Finding a crystal with a given maximum atomic spin moment among films that contain nickel

We had 14 films that contain nickel and wanted one with a maximum atomic spin moment of 1.90 μB, give or take 0.09 μB. Each candidate took its own PBE calculation in SIESTA, one after the other. Here is the density of states near the Fermi level for each candidate, as known from earlier calculations.

```
candidate,crystal structure,film,DOS within 0.2 eV of the Fermi level (states/eV per atom)
NiPd(10-10),R-3m,3.9 Å,1.793
FeNi6Pt(111),–,"8 Å, Fe at the surface",1.376
Fe4CoNi2(0001),R-3m,5.7 Å,1.017
CoNi2CuPt(001),–,"12 Å, Pt at the surface",1.330
CoNi(111),–,"8 Å, Ni at the surface",1.406
BeFeNi2(110),P4/mmm,5.4 Å,0.702
Fe2CoNi3(100),C2,8.1 Å,1.015
CoNiB(110),Fmmm,7.2 Å,1.009
AlCoNi(11-20),P3m1,6.5 Å,1.112
CoNi3Pt2(100),–,"13 Å, Pt at the surface",1.402
NiAu(110),P4/mmm,4.2 Å,1.693
Co3NiCu(010),Imm2,5.3 Å,1.261
Fe2Ni3(110),I4/mmm,7.1 Å,1.099
Ta5Fe4Ni6(110),–,"11 Å, Fe at the surface",0.878
```

Earlier work on films that contain nickel had shown that a higher density of states near the Fermi level mostly meant a smaller maximum atomic spin moment, so we chose accordingly. The first candidate was FeNi6Pt(111), and its maximum atomic spin moment came out as 3.16 μB. With the result above the target, we chose NiPd(10-10), which had a higher density of states near the Fermi level at 1.793 states/eV per atom, and got 0.94 μB. Going by a straight line through the two latest results, we wanted a density of states near the Fermi level near 1.613 states/eV per atom. That pointed to NiAu(110), with 1.693 states/eV per atom, which gave 0.59 μB. NiAu(110) broke the rule of thumb and moved away from the target, so more than density of states near the Fermi level was at play. The search went on. With the result below the target, we chose CoNi3Pt2(100), which had a lower density of states near the Fermi level at 1.402 states/eV per atom, and got 1.97 μB. So this crystal was the one, and the search ended.